### Finding the biaxial strain in the (001) plane that sets the density of Cu (fcc)

For Cu (fcc) we seek the biaxial strain in the (001) plane that brings its density to 9.07 g/cm³, allowing a tolerance of 0.01 g/cm³. The calculations are run with ADP in LAMMPS. The calculations can be carried out only at the following settings: -2.25, -1.5, -0.75 and 0 %.

A first calculation at 0 % yields 8.93 g/cm³. Our value is too low at this stage. Since stretching a crystal usually lowers its density, the next setting to try is -1.5 %, and it gives 9.02 g/cm³. From a linear estimate, about -2.33 % should hit the target. The closest available setting is -2.25 %, and its result is 9.07 g/cm³. This meets the target of 9.07 g/cm³ within the tolerance, and the search ends after three runs.